**Electron affinity of films that contain rubidium: search for a target value**

To identify a crystal with an electron affinity of 1.759 eV (tolerance 0.090 eV) among 10 films that contain rubidium, candidates were calculated sequentially with HSE06@PBE in GPAW. All calculations used geometries relaxed beforehand with PBEsol. Values of band gap for each candidate, from earlier calculations, are listed below.

| candidate | crystal structure | film | band gap (eV) |
|---|---|---|---|
| Rb4HCl3(110) | P4/mmm | 9.7 Å | 3.8 |
| Rb2K3Bi5S10(11-20) | – | 10 Å, Rb at the surface | 1.9 |
| RbF(001) | rock salt | 16.8 Å | 6.8 |
| Rb2CaH4(001) | I4/mmm | 7.3 Å | 4.0 |
| RbHfAgTe3(010) | P2_1/m | 8.3 Å | 1.9 |
| Cs5RbCl6(10-10) | P-3m1 | 12.6 Å | 4.5 |
| RbLiS(100) | P4/nmm | 10.9 Å | 3.2 |
| CsRbCl2(110) | P4/mmm | 13.5 Å | 5.8 |
| Cs2RbKS6(010) | Cm | 7.6 Å | 2.8 |
| Rb2Se3(110) | Cmc2_1 | 18.7 Å | 1.6 |

Among films that contain rubidium, a larger band gap has mostly been found together with a smaller electron affinity in earlier results. This trend is used to select candidates.

1. The search starts with Rb2CaH4(001), which gives 0.668 eV.
2. The result falls short of the target. The next candidate has a smaller band gap: Rb2K3Bi5S10(11-20) (1.9 eV), which gives 2.709 eV.
3. From a straight line through the two most recent results, the target lies at a band gap of about 2.9 eV. The next run is therefore Cs2RbKS6(010) (band gap 2.8 eV), giving 2.283 eV.
4. A straight line through the last two results puts the target at a band gap of about 3.9 eV. Of the remaining candidates, Rb4HCl3(110) comes nearest (3.8 eV), and it gives 0.800 eV.
5. A linear estimate from the last two results gives a band gap of roughly 3.2 eV. The closest remaining candidate is RbLiS(100) (3.2 eV), with a result of 1.433 eV.

The search ends without a match. Based on the results so far and the selection rule, the wanted crystal should have a band gap between 2.8 eV and 3.2 eV, but none of the remaining candidates falls in that range. The closest result was that of RbLiS(100), at 1.433 eV.